## Finding the biaxial strain in the (010) plane at which BiSbSe2I2 (Pmn2_1) reaches a set density

For BiSbSe2I2 (Pmn2_1) I look for the biaxial strain in the (010) plane that brings the density to 6.758 g/cm³, give or take 0.010 g/cm³, using PBE+D3(BJ) in VASP 6.6.1. I can only run the calculations at -2.25, -1.5, -0.75 and 0 %.

The first setting I try is 0 %. Result: 6.559 g/cm³. The value so far is too low. Since stretching a crystal usually lowers its density, I moved to -0.75 %, which gives 6.623 g/cm³. A straight line through the last two runs reaches the target at about -2.33 %. The nearest available setting is -2.25 %, which gives 6.756 g/cm³. That is within the tolerance, so I stop here after three runs.